## Exercise: searching bromine-doped crystals for a wanted substitution energy

We have 13 bromine-doped crystals. We look for one with a substitution energy of 0.329 eV, within 0.060 eV. Each candidate is calculated separately with PBEsol, using GPAW 26.7.0.

From earlier calculations, each candidate has a known change in volume per atom. The table gives them.

| candidate | crystal structure | defect | change in volume (%) |
|---|---|---|---|
| CsI | rock salt | Br-doped, cell of 32 atoms | −1.0 |
| Cu2ZnSnSe4 | I-42m | Br-doped, cell of 32 atoms | 1.5 |
| Cu3TeS3Cl | R3m | Br-doped, cell of 32 atoms | 0.7 |
| SnTe | rock salt | Br-doped, cell of 32 atoms | 0.3 |
| CuCl | zinc blende | Br-doped, cell of 32 atoms | 1.0 |
| ZnS | R3m | Br-doped, −1% biaxial strain in the (111) plane, cell of 32 atoms | 2.0 |
| Mn2SeS | R-3m | Br-doped, cell of 28 atoms | −0.3 |
| CsKHCl | P4mm | Br-doped, cell of 32 atoms | 1.3 |
| TaInS2 | P-6m2 | Br-doped, cell of 36 atoms | 1.5 |
| CdPbTe2 | R-3m | Br-doped, cell of 28 atoms | 0.6 |
| LiGaSe2 | Pna2_1 | Br-doped, cell of 32 atoms | 1.6 |
| TaTeF2 | P4/mmm | Br-doped, cell of 32 atoms | −0.5 |
| LiGaS2 | P-3m1 | Br-doped, cell of 36 atoms | 1.8 |

Earlier results for bromine-doped crystals show that those with a larger change in volume per atom mostly have a higher substitution energy. We use this to choose the next candidate.

The search begins with Br-doped CuCl, which gives 0.202 eV. This is too low. So we pick a crystal with a larger change in volume per atom: Br-doped CsKHCl, with 1.3 %. It gives 0.300 eV. This crystal is the one we were looking for.